# Searching among films that contain tellurium for a prescribed electron affinity

Among 10 films that contain tellurium, a crystal with an electron affinity of 3.820 eV within 0.040 eV is sought. The candidates are calculated one after another with HSE03 in VASP 6.6.1. The calculations were carried out on structures that had already been relaxed with r2SCAN. Values of the band gap are available from earlier calculations for all candidates and are collected in the table below.

| candidate | crystal structure | film | band gap (eV) |
|---|---|---|---|
| YbTe(001) | rock salt | 15.6 Å | 2.027 |
| Cd5Te4Se(100) | I-4m2 | 4.5 Å | 2.355 |
| Hg2TeSe(11-20) | R3m | 4.6 Å | 1.720 |
| GaCuTe2(110) | I-42d | 4.2 Å | 1.907 |
| ScCuTe2(11-20) | P3m1 | 8.5 Å | 1.600 |
| Ge4SnTe4Se(11-20) | R3m | 8.4 Å | 1.002 |
| SnPb4TeS4(11-20) | R3m | 4.2 Å | 1.747 |
| SnPb4Te3S2(11-20) | R-3m | 8.8 Å | 1.396 |
| Cd2HgTeS2(11-20) | P3m1 | 8.6 Å | 1.734 |
| ZnHgTeSe(11-20) | P3m1 | 8.6 Å | 1.699 |

Earlier results for films that contain tellurium show that those with a larger band gap mostly have a smaller electron affinity. This trend was used to guide the choice of candidates.

The first candidate is ZnHgTeSe(11-20), for which an electron affinity of 4.158 eV is obtained. The result lies above the target. Accordingly, YbTe(001), whose band gap of 2.027 eV is larger, is calculated next and gives 3.047 eV. From a straight line through the last two points, the target is expected near a band gap of 1.799 eV. Among those remaining, SnPb4TeS4(11-20) (1.747 eV) is nearest, and its calculation gives 3.065 eV. To raise the result, a crystal with a smaller band gap is selected: Hg2TeSe(11-20) (1.720 eV). Its calculation yields 3.822 eV. This crystal meets the target within the tolerance and is thus the one being looked for.